Calculations with LDA, run in CP2K 2026.2, are used to find the share of Al replaced by Ga that gives Al4SbAs3 (Pmm2) a band gap of 0.87 eV within 0.04 eV. Before these calculations, the structures were relaxed with r2SCAN, which is not the method used here. Runs may be made at 0, 25, 50, 75 and 100 %. No other settings are possible.

The search begins at 75 %, with a result of 0.22 eV. The value is too low, but a single run does not indicate the direction. A second run at 50 % gives 0.35 eV. Going further in the same direction, to 0 %, gives 0.89 eV. Since this is within the tolerance, the search is closed, having taken three runs in total.